This section determines the biaxial strain in the (001) plane at which Al4Ni3Ag (Cmmm) has a mean nearest-neighbour distance of 2.5449 Å, to within 0.0020 Å, using PBEsol calculations in VASP. I could run the calculations only at the following settings: -1.5, -0.75, 0, +0.75 and +1.5 %.

The first run, at 0 %, gave 2.5225 Å.
It is known that stretching a crystal usually moves its atoms apart. Because the current value was too low, this pointed to +1.5 % as the next setting, and the run there gave 2.5440 Å.
This falls within the tolerance, and the search was complete.